### Which biaxial strain in the (0001) plane gives the target mean nearest-neighbour distance in C (P6_3/mmc)

Aim: find the biaxial strain in the (0001) plane at which C (P6_3/mmc) has a mean nearest-neighbour distance of 1.440 Å, within 0.002 Å. Method: LDA, run in CP2K. Runs are possible only at 0, +1, +2 and +3 %.

The first run, at 0 %, gives 1.412 Å.

So far the result is too low. It is known that stretching a crystal usually moves its atoms apart. The search therefore moves to +1 %, which gives 1.426 Å.

A straight line through the last two runs reaches the target at about +2.0 %. The nearest available setting, +2 %, gives 1.440 Å.

That meets the target of 1.440 Å within the tolerance, so no further runs are needed.